The search covers 13 crystals of space group P2/m and seeks a density of 7.381 g/cm³, within 0.300 g/cm³, using PBE in VASP 6.6.1 for one candidate after another. For every candidate, the mean atomic mass is already known and appears in the table.

| candidate | mean atomic mass (u) |
|---|---|
| MnMoB8 | 23.74 |
| LaSc2AlN4 | 38.98 |
| Cu2AgIr | 106.80 |
| Sc4FeCo3Rh4 | 68.68 |
| NaFe2S4 | 37.56 |
| Zn3Pt4Si3 | 106.07 |
| Hg4Te2SeS | 146.07 |
| TiPd2PtGe2 | 100.17 |
| LiFe2AgO4 | 36.31 |
| Si5Pb | 57.94 |
| MnWB8 | 32.53 |
| MnCrB8 | 19.34 |
| NiAgAu2Sn4 | 129.42 |

The search relies on a trend from earlier results for crystals of space group P2/m: where the mean atomic mass is higher, the density is mostly higher as well.

A calculation for MnWB8, the first candidate, gives a density of 6.734 g/cm³. That is too low, so the next candidate has a higher mean atomic mass: NaFe2S4, with a mean atomic mass of 37.56 u. It gives 3.350 g/cm³. Contrary to the rule of thumb, the value for NaFe2S4 lies further from the target, so other factors besides the mean atomic mass play a part. Since the value lies below the target, the search picks TiPd2PtGe2, whose mean atomic mass of 100.17 u is higher. It gives 10.598 g/cm³. A straight line through the last two results reaches the target at a mean atomic mass near 72.38 u. Nearest among those left is Sc4FeCo3Rh4 (68.68 u), with a result of 7.501 g/cm³. With this match, the search concludes after four runs.